### Finding the biaxial strain in the (100) plane at which ZrWO5 (Pm) reaches a chosen band gap

The aim here is to find the biaxial strain in the (100) plane at which the band gap of ZrWO5 (Pm) reaches 1.69 eV, within 0.07 eV. This is done with calculations using PBEsol in VASP. No settings other than -4.5, -3, -1.5 and 0 % can be used in the calculations.

The value at −4.5 %, the first setting tried, is 2.10 eV.

Since the first result was too high and it came from the setting at the very end of the range, the search had to move in the only direction left. This led to −1.5 %, which gave 1.22 eV.

The last two results suggest, using a straight line, that the target lies at about −3.1 %. The run at −3 %, the nearest available setting, gives 1.71 eV.

This result is close enough to the target of 1.69 eV, and the search stops after three runs.